The objective was a formation energy of -0.381 eV/atom (tolerance 0.009 eV/atom) for BaNaIn3P4 (P-43m), adjusted through the share of In replaced by Ga. Runs were done in UPET with PET-MAD-S 1.6. The calculations could be set up at 0, 33.3, 66.7 and 100 % and at no other settings.

Run one was done at 33.3 % and gave -0.342 eV/atom. The result exceeded the target, and a single run did not show which way to go. A second run at 0 % gave -0.387 eV/atom.

This was within the tolerance, and the search ended after two runs. An interpolation between the runs put exactly -0.381 eV/atom at approximately 4.4 %.